The task is to find, among 12 films that contain indium, a crystal whose ionisation energy is 4.699 eV, allowing a deviation of 0.030 eV. We calculate the candidates one after another with PBEsol in CP2K 2026.2. The table below lists the mean nearest-neighbour distance of each candidate, as known from earlier calculations.

```
candidate          crystal structure                    film  mean nearest-neighbour distance (Å)
InCuSe2(110)                   I-42d                   4.1 Å                                 2.44
In6SbAs5(010)                     Cm                  19.6 Å                                 2.66
In3Sb2P(010)                    Imm2                  13.4 Å                                 2.66
Sr2InPO6(110)                  Fm-3m                   5.4 Å                                 1.81
GaInAsP(11-20)                     –  8 Å, As at the surface                                 2.43
AlIn2As2P(010)                  Imm2                   6.2 Å                                 2.53
In3Sb2As(100)                  I-4m2                   4.5 Å                                 2.72
GaIn2SbAs2(100)                 Imm2                   8.8 Å                                 2.57
InP(110)                 zinc blende                  16.9 Å                                 2.54
InTlTe2(101)                  I4/mcm                  10.9 Å                                 2.93
AlInSbP(11-20)                  P3m1                   6.4 Å                                 2.51
Al2GaIn2P5(11-20)                R3m                   4.0 Å                                 2.35
```

It helps to know a trend seen in earlier results for films that contain indium: a larger mean nearest-neighbour distance usually comes with a lower ionisation energy. We rely on this trend when picking candidates.

A first calculation is made for AlIn2As2P(010). The result is 5.098 eV. Since the value is too high, the next candidate should have a larger mean nearest-neighbour distance. We take In3Sb2As(100) (2.72 Å) and find 4.737 eV. This is too high, so we next choose a crystal with a larger mean nearest-neighbour distance: InTlTe2(101), whose mean nearest-neighbour distance is 2.93 Å. It gives 4.700 eV. Since the value lies within the tolerance, this is the crystal we set out to find. In total the search required three runs.